Calculations with PBEsol in VASP are used to find the share of Na replaced by Li that brings the mean nearest-neighbour distance of NaYS2 (R-3m) to 2.77 Å within 0.01 Å. Calculations are available only at the following settings: 0, 33.3, 66.7 and 100 %.

An initial run is made at 33.3 % and gives 2.74 Å.

The result lies below the target. To establish the direction, a second run is carried out at 0 %, which yields 2.77 Å. The result is close enough to the target, and the search stops after two runs.